Screening crystals of four elements for a target effective electron mass

Among 12 crystals of four elements, a crystal with an effective electron mass of 0.82 mₑ, within 0.03 mₑ, was sought. Candidates were calculated one after another using PBE in VASP 6.6.1. For each candidate, band gap was available from earlier calculations and is shown here.

<table>
<tr><th>candidate</th><th>structure</th><th>band gap (eV)</th></tr>
<tr><td>Ba3Zr2TiO9</td><td>P-3m1</td><td>2.504</td></tr>
<tr><td>Al4In3As2P5</td><td>Cm</td><td>1.140</td></tr>
<tr><td>Zn2Cd3SeS4</td><td>R3m</td><td>0.626</td></tr>
<tr><td>Sc2GaBN4</td><td>Pm</td><td>1.863</td></tr>
<tr><td>Hf2SiSnO8</td><td>Cmm2</td><td>2.728</td></tr>
<tr><td>Ag2GePbSe4</td><td>I-4</td><td>0.518</td></tr>
<tr><td>ZrHfSn2O8</td><td>I-4</td><td>2.961</td></tr>
<tr><td>AlIn4AsP4</td><td>Cm</td><td>0.573</td></tr>
<tr><td>HfPt2SnS8</td><td>C2/m</td><td>0.593</td></tr>
<tr><td>Ge2Sb2Te3S2</td><td>Cm</td><td>0.315</td></tr>
<tr><td>Sr2Hf3PbO9</td><td>P4/mmm</td><td>3.086</td></tr>
<tr><td>LiGeBO4</td><td>I-4</td><td>4.488</td></tr>
</table>

The choice was guided by earlier results for crystals of four elements: in most of them, a larger band gap came with a larger effective electron mass.

Ge2Sb2Te3S2 was calculated first and gave 0.13 mₑ. The result was below the target, so the next candidate had a larger band gap. This was Sr2Hf3PbO9 (3.086 eV), which gave 0.83 mₑ. This crystal met the tolerance, and the search ended with it. In total, two runs were made.